# Finding the biaxial strain in the (001) plane at which BP (zinc blende) reaches a given volume per atom

The problem is to find the biaxial strain in the (001) plane at which the volume per atom of BP (zinc blende) reaches 11.259 Å³, within 0.050 Å³. Calculations with PBEsol in VASP are used to answer it. Only the settings -3, -1.5, 0, +1.5 and +3 % may be used for runs. Intermediate values are not accessible.

Starting at 0 %, we obtain 11.551 Å³.

As the value found so far is too high and stretching a crystal usually gives it more volume, the search continues with −1.5 %. The result at this setting is 11.286 Å³. At −1.5 % we obtain 11.286 Å³, which is within the required tolerance of the target. This concludes the search after two runs.